This search looks among 10 crystals of space group P4/mmm that contain nitrogen for a Fermi velocity of 7.45 ×10⁵ m/s within 0.10 ×10⁵ m/s. Each candidate is calculated in turn with LDA in Quantum ESPRESSO. Each candidate's mean nearest-neighbour distance, taken from earlier calculations, appears in the following table.

| candidate | mean nearest-neighbour distance (Å) |
|---|---|
| Zr2CN | 2.29 |
| TiAlN2 | 2.05 |
| TiTaCN | 2.15 |
| TiMoN2 | 2.11 |
| TiSiCN | 2.06 |
| HfTiCN | 2.18 |
| Ti2CN | 2.11 |
| TiVCN | 2.05 |
| TiRuCN | 2.05 |
| TiMoCN | 2.12 |

The choice of candidates draws on earlier results for crystals of space group P4/mmm that contain nitrogen, in which those with a larger mean nearest-neighbour distance mostly show a higher Fermi velocity. A first calculation on TiTaCN yields 8.16 ×10⁵ m/s. Since the result is too high, TiMoN2 is chosen next for its smaller mean nearest-neighbour distance of 2.11 Å, and it gives 5.67 ×10⁵ m/s. Joining the last two results by a straight line gives a mean nearest-neighbour distance of about 2.14 Å. TiMoCN, with 2.12 Å, is nearest among those left and yields 6.29 ×10⁵ m/s. With three runs completed, the search comes to an end without finding the wanted crystal. Both the results and the rule behind the search point to a mean nearest-neighbour distance between 2.12 Å and 2.15 Å. Among the candidates not yet computed, none has a value in that interval. The best result remains TiTaCN's, with 8.16 ×10⁵ m/s.